This search covers 12 crystals that contain sodium. The goal is a formation energy of -1.673 eV/atom, within 0.090 eV/atom. Candidates are calculated one at a time with PBEsol in VASP 6.6.1. For each candidate, the volume per atom is already known from previous calculations. The table collects them.

| candidate | structure | volume per atom (Å³) |
|---|---|---|
| NaIn3 | Cu3Au type | 24.73 |
| BaNaCeAsO6 | F-43m | 13.44 |
| NaSbO3 | R-3 | 13.16 |
| NaSi | CsCl type | 19.52 |
| NaSrLiGeS4 | I-4 | 21.68 |
| Na2H2SO | Pm | 13.96 |
| Na2MoSnO6 | R-3 | 11.71 |
| NaLa3Au2O6 | C2/m | 19.14 |
| NaNiS2 | C2/c | 17.92 |
| NaTaO3 | cubic perovskite | 12.32 |
| Rb2NaAuO | P4/mmm | 27.96 |
| Na2FeO3 | Cmc2_1 | 13.98 |

For crystals that contain sodium, earlier results link two properties. A larger volume per atom mostly comes with a higher formation energy. We pick candidates with this in mind.

We begin with Na2MoSnO6, which gives -1.925 eV/atom. This is too low. So we pick a crystal with a larger volume per atom: NaSbO3, with 13.16 Å³. It gives -1.728 eV/atom. The result is close enough to the target. This crystal is the answer.